# Searching crystals of three elements for a wanted band gap

Among 11 crystals of three elements, we look for one that reaches a band gap of 1.991 eV, within 0.100 eV, calculating each candidate with PBEsol in GPAW. Before these calculations, the crystal structures were relaxed with r2SCAN.

The table below lists the mean atomic mass of each candidate, which is already known:

| candidate | structure | mean atomic mass (u) |
|---|---|---|
| CdPbTe2 | P3m1 | 143.70 |
| NbCu3Te4 | I-42m | 99.24 |
| GeSn5C4 | Imm2 | 71.42 |
| YNb6Sn6 | P6/mmm | 104.51 |
| HgCdTe2 | R3m | 142.05 |
| SiGeO4 | P2_1/c | 27.45 |
| LiGaSe2 | I-42d | 58.65 |
| AlBN2 | Pmc2_1 | 16.45 |
| Ga2TeS2 | I4_1md | 66.23 |
| Hg6Sb3As | R-3m | 164.37 |
| CdCN2 | R-3m | 38.11 |

The choice follows a trend from earlier results for crystals of three elements: those with a higher mean atomic mass mostly have a smaller band gap. Starting with NbCu3Te4, we find a band gap of 0.000 eV. This is too low, so the next candidate has a lower mean atomic mass: CdCN2, with 38.11 u. It gives 2.265 eV. A linear estimate from the last two results points to a mean atomic mass near 45.50 u. The closest remaining candidate is LiGaSe2 (58.65 u), which yields 2.123 eV. A straight line through the last two results puts the target at a mean atomic mass of about 77.74 u. Among the crystals left, GeSn5C4 comes nearest with 71.42 u, and it gives 0.000 eV. A linear estimate gives a mean atomic mass of about 59.44 u. Ga2TeS2 comes nearest among the remaining candidates, with 66.23 u, and its result is 2.060 eV. The crystal thus fulfils the condition, and the search ends after five runs.